# Which of the crystals of space group R-3m has the wanted density

Which of 11 crystals of space group R-3m has a density of 4.51 g/cm³, within 0.20 g/cm³? The density is calculated for one candidate at a time, with PBE in VASP.

Each candidate's mean atomic mass is known in advance:

| candidate | mean atomic mass (u) |
|---|---|
| Be2Rh | 40 |
| Na2H3 | 10 |
| Ti3H2 | 29 |
| MgCdSe2 | 74 |
| Sb2As3 | 94 |
| NbSnSb3 | 115 |
| Sn3H2 | 72 |
| Zr2Si3 | 53 |
| Re | 186 |
| Sr6MgAg | 82 |
| Nb2B | 66 |

Among crystals of space group R-3m, a higher mean atomic mass mostly goes with a higher density. This is known from earlier results. The search uses it to pick candidates.

Candidate 1 is Nb2B. The calculated density is 7.23 g/cm³.

That is too high. Next comes a crystal with a lower mean atomic mass: Be2Rh, at 40 u. It gives 6.25 g/cm³.

The value is too high, so the search moves to a lower mean atomic mass. Ti3H2 has 29 u, and its result is 4.44 g/cm³.

This is the crystal the search was for. The search ends.